The target is a bulk modulus of 165.07 GPa, within 6.00 GPa. The candidates are 10 crystals that contain nitrogen. They are calculated one after the other with rVV10 in the unnamed plane-wave code.

The mean nearest-neighbour distance of every candidate has been calculated before. These values appear in the table.

```
candidate          mean nearest-neighbour distance (Å)
B6AsN5 (R32)                                      1.52
H13C16NO2 (P-1)                                   1.18
ZnCdC2N4 (P-3m1)                                  1.50
ZrN (rock salt)                                   2.31
Cu2C2SN2O (Pm)                                    1.42
H2C9S2Br2N2 (P-1)                                 1.40
HgH4C3Br2N (P-1)                                  1.54
Al2PN (P-6m2)                                     2.11
BN (R3m)                                          1.45
GaN (zinc blende)                                 1.98
```

Earlier work on crystals that contain nitrogen links mean nearest-neighbour distance to bulk modulus. A larger mean nearest-neighbour distance mostly comes with a higher bulk modulus. The choice of candidates follows this.

For the first candidate, B6AsN5, the bulk modulus is 110.61 GPa. Since the result is too low, the next choice is GaN, with a larger mean nearest-neighbour distance of 1.98 Å. The calculation gives 166.97 GPa. Its result lies within the tolerance of the target value, 165.07 GPa. This crystal is the one sought.